Using VASP with HSE06, I determine at which biaxial strain in the (001) plane the minimum direct gap of TiS3 (P2_1/m) is 1.080 eV, to within 0.009 eV. All structures used here had first been relaxed with PBE+D3(BJ). The set of settings I can compute is fixed to -1.5, -1, -0.5 and 0 %, and no other setting can be checked.

I begin with a run at 0 % and obtain 1.182 eV. Because the starting setting was already at the edge of the range and its result was too high, the search can only move in one direction. I take -0.5 % and obtain 1.155 eV. From a straight line through the last two results, I expect the target near -1.89 %. At -1.5 %, the nearest setting I can use, the result is 0.992 eV. The linear estimate from the last two runs is about -0.96 %. The closest setting is -1 %. It gives 1.084 eV. With 1.084 eV at -1 %, the target of 1.080 eV is met. I needed four runs.